Films that contain silicon screened by ionisation energy

We seek, among 10 films that contain silicon, one whose ionisation energy is 4.94 eV within 0.20 eV, calculating the ionisation energy of one candidate at a time with HSE06@PBE in GPAW. Before these calculations, the structures had been relaxed with PBEsol.

The table lists the band gap of each candidate as obtained in earlier calculations.

| candidate | crystal structure | film | band gap (eV) |
|---|---|---|---|
| Si4PN3O2(110) | – | 9 Å, P at the surface | 2.92 |
| SrCaSi(001) | Pnma | 18.0 Å | 0.64 |
| ZrSiC2(11-20) | P6_3mc | 5.0 Å | 0.82 |
| SiC(110) | zinc blende | 15.4 Å, H-capped | 2.61 |
| ZnSiN2(010) | Pna2_1 | 9.4 Å | 3.96 |
| Si3Ge(100) | Pmn2_1 | 3.9 Å, H-capped | 2.83 |
| Lu2Si2O7(110) | C2/m | 10.6 Å | 5.93 |
| Si2CN4(010) | P2_1/m | 6.9 Å | 2.17 |
| LaNbSi2O8(100) | I-4m2 | 3.4 Å | 3.49 |
| In2Si2O7(110) | C2/m | 5.2 Å | 3.95 |

In earlier results for films that contain silicon, the ionisation energy is mostly higher where the band gap is larger. This is used to select among the candidates.

Starting with Lu2Si2O7(110), the ionisation energy comes out as 8.04 eV.

The result exceeds the target. Next: LaNbSi2O8(100), whose band gap is smaller (3.49 eV). Result: 7.94 eV.

Too high. Next candidate, smaller in band gap: ZrSiC2(11-20) (0.82 eV), with 4.13 eV.

Too low. Next candidate, larger in band gap: Si2CN4(010) (2.17 eV), with 6.06 eV.

After four runs, the search ends without a match. The results and the search rule place the required band gap between 0.82 eV and 2.17 eV, and none of the untried candidates falls in that range. The nearest value obtained is ZrSiC2(11-20)'s, 4.13 eV.